Calculations with PBEsol in VASP are used to determine the biaxial strain in the (0001) plane at which the mean nearest-neighbour distance of YSc5N6 (P-3m1) comes to 2.2902 Å, within a tolerance of 0.0030 Å. In answering it, we can draw only on calculations at -2.4, -1.2, 0, +1.2 and +2.4 %, the settings at which runs are possible.

The first run, at +1.2 %, gives 2.2758 Å. The result up to this point is too low. It is known that stretching a crystal usually moves its atoms apart, so the setting has to be shifted accordingly, and with +2.4 % the calculation gives 2.2902 Å. With this result inside the tolerance, the search stops, having taken two runs in total.